We used LAMMPS 22 Jul 2025 with Stillinger-Weber to work out which biaxial strain in the (0001) plane gave ZnCd5Se3S3 (P3m1) an in-plane stress of 0.63 GPa, allowing 0.10 GPa either way. Only the settings -1, -0.5, +0.5 and +1 % are admissible for the calculations.

We opened with a run at −0.5 %. It returned −0.67 GPa.

Since more stretching needs more tensile stress, and our value was too low, we went to +0.5 % next. It came out at 0.64 GPa. This was close enough to 0.63 GPa, so no further runs were needed.